The aim was a volume per atom of 11.936 Å³ for ZrHfO4 (I4_1/a), to within 0.030 Å³, by adjusting the biaxial strain in the (001) plane. The calculations used PBE in GPAW. Runs are possible at 0, +1, +2 and +3 % and at no other settings.

At 0 %, the calculation gives 11.385 Å³. At this point the result is too low. It is known that stretching a crystal usually gives it more volume, so the search moves to +2 %. This gives 11.752 Å³.

Linearly, the target would be reached at about +3.0 %. The nearest setting available is +3 %, and it yields 11.935 Å³. This agrees with 11.936 Å³ within the tolerance, so no further runs are needed.